The question is at which share of Si replaced by Ge the lattice parameter c of Si (diamond) reaches 5.50 Å, within 0.01 Å. Calculations with PBEsol in the unnamed plane-wave code answer it. Calculations are available only at 0, 25, 50 and 75 %, so the answer must be chosen from these settings.

A first calculation at 75 % yields 5.59 Å.
A value above the target at the extreme first setting leaves only the settings on one side. Of these, 50 % comes next and yields 5.53 Å.
Moving on in the same direction to 25 % gives 5.48 Å, since the previous step had not gone far enough.
No available setting meets the target. The results for 25 % and 50 %, which are neighbouring settings, bracket 5.50 Å, but neither lies within the tolerance. The closer is 25 %, with 5.48 Å, and a straight line between the two results reaches 5.50 Å at about 35 %.